## Search for the biaxial strain in the (0001) plane that gives BiBr3 (P6_322) a target volume per atom

The question is at which biaxial strain in the (0001) plane the volume per atom of BiBr3 (P6_322) reaches 30.644 Å³, within 0.050 Å³. Calculations with LDA in VASP 6.6.1 answer it. No runs can be made at settings other than -4.5, -3, -1.5 and 0 %.

Run 1: 0 %. Result: 31.677 Å³. Status: the value is too high. Known relation: stretching a crystal usually gives it more volume. Next setting: -3 %. Result: 30.963 Å³. By a straight line through the last two points, the target lies near -4.3 %. -4.5 % is the nearest setting available. It yields 30.634 Å³. This matches the target of 30.644 Å³ closely enough. The search ends.